Which biaxial strain in the (001) plane puts the mean nearest-neighbour distance of ZrHfTiRuN4 (P2/m) at 2.190 Å, within 0.001 Å? Calculations with PBEsol in CP2K settle it. Runs are only available at 0, +1.5, +3 and +4.5 %.

I started at +1.5 % and got 2.182 Å. The value is too low, and since stretching a crystal usually moves its atoms apart, the next run uses +3 %. It gives 2.190 Å. That meets the target of 2.190 Å within the tolerance, so no further runs are needed.